A mean nearest-neighbour distance of 2.98 Å, to within 0.03 Å, is sought among 11 crystals of space group P4/mmm. One candidate at a time is calculated with PBE in GPAW.

For each candidate, the mean atomic mass is available in advance, as shown below.

| candidate | mean atomic mass (u) |
|---|---|
| LaTiSO2 | 50.2 |
| Sn2SeS | 87.1 |
| TiRuPb2O6 | 65.9 |
| Al2CoCu | 44.1 |
| InCoCu2 | 75.2 |
| SrMgBr4 | 71.9 |
| TaVIr2 | 154.1 |
| Ca2TaBiO6 | 56.6 |
| CuPbPF | 80.2 |
| BaCaZr2O6 | 45.6 |
| CoRu | 80.0 |

For crystals of space group P4/mmm, a larger mean nearest-neighbour distance has mostly been found together with a higher mean atomic mass in earlier results, and candidates are chosen on this basis. The first crystal calculated is InCoCu2, with a mean nearest-neighbour distance of 2.63 Å. As the value lies below the target, Sn2SeS is selected, having a higher mean atomic mass of 87.1 u. It gives 2.97 Å. The target, 2.98 Å, is met by this crystal, which is therefore the one sought.